# Looking through crystals of three elements for a set value of volume per atom

We are looking for a crystal with a volume per atom of 15.57 Å³, give or take 0.80 Å³, among 14 crystals of three elements. Each candidate is calculated in turn with SevenNet-l3i5, using SevenNet 0.13.0. Each candidate's mean atomic mass is already on hand and is given in the table below.

```json
[
  {"candidate": "In2SbP (P-4m2)", "mean atomic mass (u)": 95.59},
  {"candidate": "ZrGeO4 (Cmmm)", "mean atomic mass (u)": 37.98},
  {"candidate": "Sc2GaN3 (P-3m1)", "mean atomic mass (u)": 33.61},
  {"candidate": "MgZn7Se8 (Pm)", "mean atomic mass (u)": 69.61},
  {"candidate": "HfTiO4 (P2_1)", "mean atomic mass (u)": 48.39},
  {"candidate": "HfCoBi (half-Heusler)", "mean atomic mass (u)": 148.80},
  {"candidate": "HfTaC2 (R-3m)", "mean atomic mass (u)": 95.87},
  {"candidate": "Mg2CdO3 (P3m1)", "mean atomic mass (u)": 34.84},
  {"candidate": "ZrHf3O8 (I-42m)", "mean atomic mass (u)": 62.89},
  {"candidate": "KLiTe (P4/nmm)", "mean atomic mass (u)": 57.88},
  {"candidate": "LaGaO3 (C2/m)", "mean atomic mass (u)": 51.33},
  {"candidate": "Al3Te2S (P-3m1)", "mean atomic mass (u)": 61.37},
  {"candidate": "HfSi3O8 (C2/m)", "mean atomic mass (u)": 32.56},
  {"candidate": "Cd2SnF6 (I4/mmm)", "mean atomic mass (u)": 50.84}
]
```

For crystals of three elements, earlier data show a larger volume per atom mostly accompanying a higher mean atomic mass. That trend informs which candidate comes next. The first candidate is ZrGeO4, and its volume per atom comes out as 11.54 Å³. That is too low, so a crystal with a higher mean atomic mass is next: KLiTe, whose mean atomic mass is 57.88 u. It gives 30.42 Å³. A straight line through the last two results puts the target at a mean atomic mass of about 42.23 u. Of those left, HfTiO4 (48.39 u) is nearest, and it gives 10.80 Å³. On a straight line through the last two results, the target would lie at a mean atomic mass of roughly 50.70 u. Among the remaining candidates Cd2SnF6 comes closest, with 50.84 u. It gives 14.69 Å³. The value falls short, so we pick LaGaO3, with a higher mean atomic mass of 51.33 u. Result: 15.32 Å³. That is the one. Five runs in all.